Which share of Si replaced by C gives Si (Ia-3) the volume per atom we want

I search for the share of Si replaced by C that gives Si (Ia-3) a volume per atom of 15.563 Å³, within 0.600 Å³. The runs use PET-OMat-S in UPET 0.3.1. The available runs cover 0, 12.5, 50, 75 and 100 %, with nothing in between.

The first result, at 100 %, is 5.635 Å³. A value below the target came from the very first run, which used an extreme setting. Only the settings on the opposite side are left, and 75 % is tried next, giving 7.469 Å³. The last step goes the right way but not far enough, so I move on to 50 %. It gives 10.124 Å³. Since the last step goes the right way without getting there, I try 0 %, further on, and get 18.420 Å³. A straight line through the last two results points to about 17 %. I run 12.5 %, the closest setting available, and it gives 15.942 Å³. It falls within the tolerance, which ends the search after five runs.